## Searching crystals of space group Pm-3m for a chosen bulk modulus

Which of these 11 crystals of space group Pm-3m reaches a bulk modulus of 221 GPa? A miss of up to 7 GPa is allowed. We compute the bulk modulus of one candidate after another, using MACE-MPA-0 in MACE. Each candidate's volume per atom is already known from earlier work. Here they are.

| candidate | volume per atom (Å³) |
|---|---|
| CdNi3C | 11.47 |
| Nb15Al | 18.08 |
| Zn3CdO4 | 11.18 |
| AlIn3Se4 | 24.83 |
| Ti3CrN4 | 9.21 |
| Cd4SO3 | 15.33 |
| Sc3AlN4 | 10.88 |
| Zn8Ag3Au5 | 16.10 |
| Ti3InC | 15.11 |
| MgPb3S4 | 25.46 |
| LaB6 | 10.40 |

We use a rule from earlier results for crystals of space group Pm-3m. A larger volume per atom usually comes with a lower bulk modulus. This guides the choice.

CdNi3C comes first. Its bulk modulus is 174 GPa.

That is too low. So we pick a crystal with a smaller volume per atom: LaB6, whose volume per atom is 10.40 Å³. It gives 202 GPa.

A straight line through the last two results puts the target at a volume per atom of about 9.67 Å³. Of the candidates left, Ti3CrN4 comes nearest, at 9.21 Å³, and it gave 226 GPa.

This is the crystal we were looking for.